### Search for a target lattice parameter a among crystals of the CsCl type

Which of 11 crystals of the CsCl type has a lattice parameter a of 2.59 Å, to within 0.05 Å? The lattice parameter a is obtained candidate by candidate from PBEsol calculations in VASP.

The following table gives the known mean atomic mass of every candidate.

```
candidate,mean atomic mass (u)
TiNi,53
LaZn,102
BiSe,144
NaI,75
LiV,29
SiC,20
SrCd,100
GaIr,131
AlFe,41
TiB,29
AlCo,43
```

The choice of candidates rests on a trend seen in earlier results for crystals of the CsCl type, where a higher mean atomic mass mostly comes with a larger lattice parameter a.

The search begins with AlFe, whose lattice parameter a comes out as 2.85 Å.

Since the result is too high, LiV is chosen next for its lower mean atomic mass (29 u). Its calculation yields 2.93 Å.

The result for LiV moved away from the target, contrary to the rule of thumb, so the mean atomic mass does not determine the outcome alone. The search continues. As the result exceeds the target, the next candidate has a lower mean atomic mass. This is SiC, at 20 u, which gives 2.62 Å.

The result matches the target of 2.59 Å within the tolerance, so this is the crystal that was looked for.